## The biaxial strain in the (001) plane at which LiBO2 (I-42d) reaches a given band gap

Target: a band gap of 7.22 eV for LiBO2 (I-42d), within 0.01 eV. Variable: biaxial strain in the (001) plane. Method: PBEsol in VASP. The calculations can be done at -0.75, 0, +0.75 and +1.5 % and at no other setting.

The search begins at -0.75 %, with a result of 7.11 eV. The first run used a setting at one end of the range. Its result was too low. Only settings on one side remain. The next run uses +0.75 % and gives 7.17 eV. By a linear estimate the target lies near +2.00 %. The nearest setting available is +1.5 %. Result: 7.22 eV. This lies within the tolerance. The search ends.